Here we go through 13 crystals of space group Pm that contain sulfur, calculating the mean nearest-neighbour distance of one at a time with rVV10 in the unnamed plane-wave code, until one reaches 2.2247 Å within 0.0200 Å.

Below, each candidate is shown with its mean atomic mass, which is known beforehand.

```
candidate	mean atomic mass (u)
BiSb3Se4S2	95.43
Ge4Te3S	88.17
Sn4TeSeSO	91.18
Ge2SnPbSe2S2	86.65
WMo3S12	53.53
Ge4Se3S	69.94
HfTiS6	52.34
Al4Si4TeS3	37.00
VMo3S8	49.61
ReMoSeS3	76.22
Pt2SeSO2	88.86
Zr4Te3Se4S	91.30
GeSnSeS	75.59
```

Earlier work on crystals of space group Pm that contain sulfur shows that their mean nearest-neighbour distances mostly grow with their mean atomic masses, so the mean atomic mass of a candidate is a fair guide to its mean nearest-neighbour distance.

1. First we calculate ReMoSeS3 and obtain 2.4387 Å.
2. We need a lower value, so we choose WMo3S12 with its lower mean atomic mass of 53.53 u. It gives 2.2133 Å.

This crystal meets the target of 2.2247 Å, so the search stops after two runs.